## Looking among crystals that contain magnesium for one with a given band gap

The question is which of 10 crystals that contain magnesium has a band gap of 0.71 eV, within 0.10 eV. The band gap is calculated with PBEsol in the unnamed plane-wave code, one candidate at a time.

Here is the mean nearest-neighbour distance for each candidate, taken from earlier calculations:

\begin{tabular}{lr}
\hline
candidate & mean nearest-neighbour distance (Å) \\
\hline
Ba2MgCrO6 (P4/mmm) & 2.056 \\
Mg2ZnHgTe2S2 (Fmm2) & 2.484 \\
MgS (wurtzite) & 2.445 \\
MgPb2TeO6 (Fm-3m) & 2.119 \\
Mg2Zr3TiO10 (Cm) & 1.980 \\
MgHgTe2 (R3m) & 2.797 \\
MgZrO3 (R3c) & 2.036 \\
Mg6PdSb (Amm2) & 2.878 \\
MgZnHgTe3 (Imm2) & 2.718 \\
MgGeSe3 (R-3) & 2.565 \\
\hline
\end{tabular}

The choice is guided by a trend seen in earlier results for crystals that contain magnesium: a larger mean nearest-neighbour distance mostly goes with a smaller band gap.

I began with MgHgTe2 and got a band gap of 0.25 eV. With the last result too low, MgZnHgTe3 follows (mean nearest-neighbour distance 2.718 Å, which is smaller), and it gives 0.67 eV. It falls within the tolerance, so the crystal has been found.